Objective: find the strain along [010] under uniaxial stress at which the volume per atom of TaMo5 (P2/m) reaches 16.31 Å³ within 0.01 Å³. Each run is a SevenNet-l3i5 calculation in SevenNet. Runs are available only at the following settings: -1.5, 0, +1.5 and +3 %.

At 0 %, the calculated value is 16.21 Å³.

The current result is too low. It is known that stretching a crystal usually gives it more volume. Accordingly, +3 % is chosen next. Result: 16.31 Å³.

This meets the target: at +3 % the value is 16.31 Å³. The search used two runs.